I looked for the pressure that brings the volume per atom of GaInTeSe (P-6m2) to 27.8 Å³, within 0.1 Å³, using PBE+D3(BJ) in GPAW and trying one setting after another. The settings open to us are 0, 1, 2 and 4 GPa, and no other values can be run.

I started at 0 GPa and got 29.5 Å³.

Since the value was too high and pressure lowers the volume per atom, the sensible next step was 1 GPa. It gave 28.6 Å³.

The last two runs, joined by a straight line, point to about 1.9 GPa. I ran the nearest setting available, 2 GPa, which came out at 27.8 Å³.

Since this lies within the tolerance, the search was complete after three runs.